# Matching a required product of resistivity and mean free path across crystals with the fcc structure

We sought to identify which of 9 crystals with the fcc structure has a product of resistivity and mean free path of 6.01 ×10⁻¹⁶ Ω m², to within 0.20 ×10⁻¹⁶ Ω m², by calculating the product of resistivity and mean free path of one candidate at a time with r2SCAN in VASP. Prior calculations have established the Fermi velocity of all the candidates, and we summarise them as follows.

```
candidate,mean Fermi velocity (×10⁵ m/s)
Li,8.727
Ru,7.072
Na,11.070
Rh,6.409
Cu,11.515
Tc,7.106
Ag,14.656
Au,14.231
Pb,14.474
```

Earlier data for crystals with the fcc structure suggest that the Fermi velocity and the product of resistivity and mean free path vary together: where the Fermi velocity is higher, the product of resistivity and mean free path is mostly larger as well. The choice of candidates followed this pattern.

1. The search started with Na, yielding 14.14 ×10⁻¹⁶ Ω m².
2. Since the value was too high, Ru was calculated next, its Fermi velocity of 7.072 ×10⁵ m/s being lower. The result was 3.52 ×10⁻¹⁶ Ω m².
3. Joining the last two results by a straight line gives a Fermi velocity of approximately 8.009 ×10⁵ m/s for the target. The candidate nearest to this, Li (8.727 ×10⁵ m/s), returned 9.59 ×10⁻¹⁶ Ω m².
4. Linear estimation from the two most recent results points to a Fermi velocity of about 7.751 ×10⁵ m/s. Among the remaining crystals, Tc, with 7.106 ×10⁵ m/s, is closest and gave 3.55 ×10⁻¹⁶ Ω m².

The search was therefore concluded without a match. The results, taken together with the guiding rule, place the Fermi velocity of the sought crystal between 7.106 ×10⁵ m/s and 8.727 ×10⁵ m/s, whereas no remaining candidate lies in that interval. Of the crystals examined, Tc came nearest, with 3.55 ×10⁻¹⁶ Ω m².